Looking for a target elastic constant C12 among crystals of three elements

Take 8 crystals of three elements. We're looking for an elastic constant C12 of 64 GPa, to within 6 GPa. We compute one candidate at a time, with PET-OMat-S in UPET 0.3.1. Each candidate has a known volume per atom from earlier calculations. They are listed below.

```
candidate	volume per atom (Å³)
In3NiPd (P3m1)	19.494
Zn5SeS4 (R3m)	20.869
CoRuB2 (I-4m2)	8.901
Ni4Si3Ge (R3)	11.870
Ta3Nb5N8 (P3m1)	11.046
Ti2Al5Co (P4/mmm)	14.889
Co2NiRu (P-6m2)	11.752
Pt6Si2Ge (P-62m)	15.261
```

Earlier results on crystals of three elements tell us something. Volumes per atom and elastic constants C12 mostly move in opposite directions there. A larger volume per atom points to a lower elastic constant C12. That guides the search.

For Pt6Si2Ge, the elastic constant C12 is 220 GPa. That's our starting point. The value is too high, so we move to a larger volume per atom. We take Zn5SeS4 (20.869 Å³) and get 49 GPa. From the last two points, a straight line gives a volume per atom of roughly 20.377 Å³. In3NiPd is closest among the rest, at 19.494 Å³. We get 67 GPa. That matches 64 GPa. This is the one. It took three runs.